We determine the biaxial strain in the (10-10) plane at which the Fermi velocity of NbN (NiAs type) reaches 5.293 ×10⁵ m/s within 0.030 ×10⁵ m/s, using revPBE calculations in ABINIT 10.8.3. Prior to these calculations, the geometries were relaxed using PBEsol. The accessible settings are limited to -3, -2, -1 and 0 %.

At 0 %, the initial calculation yields 4.759 ×10⁵ m/s. Here the first setting, taken from one end of the range, gave too low a result. Consequently, the search moves to -1 %, which gives 4.945 ×10⁵ m/s.

Following a straight line through the latest pair of runs points to roughly -2.9 %. The calculation at -3 % returns 5.277 ×10⁵ m/s. Reaching 5.277 ×10⁵ m/s at -3 %, the calculation meets the target.